### Strain along [001] under uniaxial stress needed for a chosen volume per atom in SiGe3 (P-4m2)

The question is which strain along [001] under uniaxial stress gives SiGe3 (P-4m2) a volume per atom of 22.93 Å³, within 0.02 Å³. It was answered by calculations with PBE in VASP. Bear in mind that we can only look at -1, 0, +1 and +2 %, since those are the settings for which runs can be done here.

At 0 %, the starting point, the result is 22.82 Å³. The value so far is too low. Since stretching a crystal usually gives it more volume, the next setting to try is +1 %, which gives 22.93 Å³. That meets the target within the tolerance, which ends the search after two runs.